This search goes through 9 crystals of space group C2 that contain phosphorus, calculating the bulk modulus of each in turn with PET-OMat-S+D3(BJ) in UPET, until one reaches 208.1 GPa within 1.0 GPa. The formation energy of each candidate is known from earlier calculations, as listed below.

```
candidate   formation energy (eV/atom)
Cd2Sn2AsP3                       -0.07
In5As3P2                         -0.17
Cd2AsP3                          -0.04
AlGa2In2P5                       -0.34
Hf3Si3P8                         -0.36
TaNbP2                           -1.04
Cd2As3P                           0.00
Ga2In3P5                         -0.27
Cd2Ge2AsP3                       -0.06
```

Among crystals of space group C2 that contain phosphorus, earlier results show that a higher formation energy mostly goes with a lower bulk modulus, and the choice follows this. The first candidate is Ga2In3P5, and its bulk modulus comes out as 71.3 GPa. With the value too low, TaNbP2 is tried next for its lower formation energy of -1.04 eV/atom. Result: 207.5 GPa. This is the crystal that was looked for. It meets 208.1 GPa, and the search needed two runs.